At which biaxial strain in its plane does the electron affinity of Ge2Bi2Se5 (single layer) reach 4.81 eV, within 0.01 eV? We answer this with calculations using TPSS in VASP 6.6.1. Only the following settings can be used in a run: -0.5, 0, +0.5 and +1 %.

The first run, at +1 %, gives 5.03 eV. The result of the first run, made at the edge of the range of settings, was above the target. This leaves settings on one side only. Of these, +0.5 % is run next, with the result 4.96 eV. The linear estimate from the last two runs is about -0.57 %. At -0.5 %, the nearest available setting, the result is 4.81 eV. No further runs are needed, because this value is within the tolerance. In total, the search took three runs.